At which biaxial strain in the (0001) plane does the effective hole mass of HfS2 (CdI2 type) come to 0.561 mₑ, within 0.009 mₑ? We answer this with LDA calculations in Quantum ESPRESSO. Calculations are available only at -3, -1.5, 0, +1.5 and +3 %.

The first run, at 0 %, gives 0.589 mₑ. The result lies above the target. To establish the direction, a second run at -3 % is needed, and it gives 0.307 mₑ. The runs at -3 % and 0 % enclose the target. We therefore choose -1.5 %, between them, which gives 0.567 mₑ. With this, the search for 0.561 mₑ is complete after three runs.